# Screening of crystals of four elements by effective electron mass

Which of 11 crystals of four elements has an effective electron mass of 0.25 mₑ, within 0.02 mₑ? The effective electron mass is calculated with PBE in FLEUR MaX-R8.1, one candidate at a time. Prior to these calculations, all structures had been relaxed with PBEsol. The table below lists the band gap for each candidate, as obtained in earlier calculations.

| candidate | band gap (eV) |
|---|---|
| Cs2CdPbF6 (Fm-3m) | 3.700 |
| YSc2AlN4 (I4/mmm) | 0.371 |
| YAl2GaN4 (P-42m) | 1.885 |
| Zn2HgSeS2 (P3m1) | 0.636 |
| LuScAl2O6 (P-3m1) | 3.973 |
| ZnCdH2F2 (Cmmm) | 0.947 |
| KAlAgF5 (Pmmm) | 3.209 |
| Lu2ScAlO6 (P4/mmm) | 2.733 |
| RbLuAsI (R3m) | 1.995 |
| ScGa2InO6 (R3) | 2.866 |
| YScAl2N4 (Pmm2) | 0.804 |

In earlier results for crystals of four elements, the effective electron mass is mostly larger where the band gap is larger. This was taken as a guide for the search among crystals of four elements. KAlAgF5 is calculated first: 0.65 mₑ. To bring the value down, Zn2HgSeS2 is calculated (band gap 0.636 eV, smaller): 0.08 mₑ. Below target, hence a candidate with a larger band gap: YAl2GaN4 (band gap 1.885 eV) gives 0.24 mₑ. With this result the search ends, since this crystal is the one being looked for.